At which biaxial strain in the (10-10) plane does Sc (hcp) attain a Fermi velocity of 2.142 ×10⁵ m/s within 0.007 ×10⁵ m/s? I address this question with PBEsol in Elk. Before these calculations, I relaxed the crystal structures with a different method, r2SCAN. The settings available to me were 0, +0.75, +1.5 and +2.25 %, and I have no results in between.

The initial run at 0 % gives a value of 2.283 ×10⁵ m/s.

My first result, obtained at one limit of the settings, exceeded the target. With only one direction left to explore, I ran +0.75 % next and obtained 2.237 ×10⁵ m/s.

Drawing a straight line through the two most recent results, I place the target at about +2.30 %. The calculation at +2.25 %, the closest setting available, yields 2.139 ×10⁵ m/s.

This matches the target of 2.142 ×10⁵ m/s within the tolerance, so I stopped the search after three runs.